# Locating the pressure at which La2Al6AuPt (Cm) reaches a set density

Using GPAW with PBEsol, we vary the pressure for La2Al6AuPt (Cm) until its density comes to 6.795 g/cm³, within 0.010 g/cm³. The setting can take the values 0, 1, 2 and 4 GPa, and runs at intermediate settings are not possible.

At 1 GPa, the first result is 6.866 g/cm³.
The value so far is too high. Since pressure raises the density, the next run moves to 0 GPa. It gives 6.796 g/cm³.
The result is close enough to 6.795 g/cm³, and no further runs are needed.